Goal: find the biaxial strain in the (110) plane that gives CoNi2Si6 (I4/mmm) a strain normal to the plane of -0.693 %, to within 0.200 %. Method: SevenNet-l3i5 in SevenNet 0.13.0. Runs are possible only at -1, -0.5, +0.5 and +1 %.

First run: +1 %. Result: -1.549 %. We try -0.5 % next, because the value is too low and a crystal that is stretched in a plane usually gets thinner across it. The run gives 0.820 %. The linear estimate from the last two runs is about +0.46 %. We take +0.5 %, the closest available setting. The result is -0.799 %. Close enough. The search stops after three runs.